Using MACE-MPA-0 in MACE, we calculate the elastic constant C12 of 9 crystals that contain yttrium one after another until one reaches 25 GPa within 5 GPa. The table below lists the mean nearest-neighbour distance of each candidate from earlier calculations.

| candidate | structure | mean nearest-neighbour distance (Å) |
|---|---|---|
| YScBi2O6 | R3 | 2.21 |
| Y6MoO12 | R-3 | 2.12 |
| LuYSc2O6 | R3 | 2.14 |
| PaBa2YO6 | Fm-3m | 2.38 |
| LuYO3 | P-3m1 | 2.25 |
| YGaIn2O6 | P-6m2 | 2.11 |
| LaYTi2O6 | P-3m1 | 2.05 |
| Y2PBr2Cl | P4/mmm | 2.80 |
| Y2InTl5 | I4/mmm | 3.36 |

We rely on earlier results for crystals that contain yttrium, in which a larger mean nearest-neighbour distance mostly accompanies a lower elastic constant C12, to select among the candidates.

A first calculation for YGaIn2O6 gives 153 GPa. Being above the target, this points to a crystal with a larger mean nearest-neighbour distance, and Y2InTl5, at 3.36 Å, yields 26 GPa. This crystal is the one sought, and the search ends.